Which biaxial strain in the (001) plane brings the strain normal to the plane of NaIO4 (I4_1/a) to 0.619 %, give or take 0.080 %? The answer comes from PBEsol calculations in VASP 6.6.1. The data set covers -1, -0.5, +0.5 and +1 % and no intermediate settings.

At −0.5 %, the starting run gives 0.384 %.

The value so far is too low. Since a crystal that is stretched in a plane usually gets thinner across it, the next run uses −1 %, which gives 0.790 %.

Between −1 % and −0.5 %, two neighbouring settings, the results bracket 0.619 %, but neither is within the tolerance. −1 % is the nearer of the pair and gives 0.790 %. Drawing a straight line between the two results suggests that the target would be reached at about −0.79 %.